Among 14 crystals of two elements, we look for one with a maximum zone-centre phonon frequency without LO shift of 401.59 cm⁻¹ within 20.00 cm⁻¹. The maximum zone-centre phonon frequency without LO shift is calculated for one candidate at a time with PET-OMAD-S in UPET 0.3.1. The mean atomic mass of each candidate is already known and is listed below.

| candidate | structure | mean atomic mass (u) |
|---|---|---|
| YRh | CsCl type | 96 |
| CuRu | P4/mmm | 82 |
| Ta2C | CdI2 type | 125 |
| CdS | NiAs type | 72 |
| Al3Co | P4/mmm | 35 |
| PbBi | R-3m | 208 |
| RuP2 | Pnnm | 54 |
| NbPt | CsCl type | 144 |
| Al2Pd | antifluorite | 53 |
| GaCu7 | P2/m | 64 |
| NbH2 | fluorite | 32 |
| InP | zinc blende | 73 |
| LiPd | CsCl type | 57 |
| InBr | Cmcm | 97 |

For crystals of two elements, earlier results link the mean atomic mass to the maximum zone-centre phonon frequency without LO shift. Those with a higher mean atomic mass mostly have a lower maximum zone-centre phonon frequency without LO shift. The search makes use of this trend. Candidate 1 is PbBi. Its maximum zone-centre phonon frequency without LO shift is 72.42 cm⁻¹. This result is too low, so the next candidate should have a lower mean atomic mass. It is NbPt, with a mean atomic mass of 144 u, and gives 59.82 cm⁻¹. NbPt does not follow the rule of thumb, as its result moved away from the target. Other factors besides the mean atomic mass play a role. Since the value is too low, YRh is taken next for its lower mean atomic mass of 96 u. The result is 148.14 cm⁻¹. Too low a result calls for a lower mean atomic mass. The candidate LiPd, at 57 u, gives 388.48 cm⁻¹. At 388.48 cm⁻¹, LiPd meets the target of 401.59 cm⁻¹, after four runs.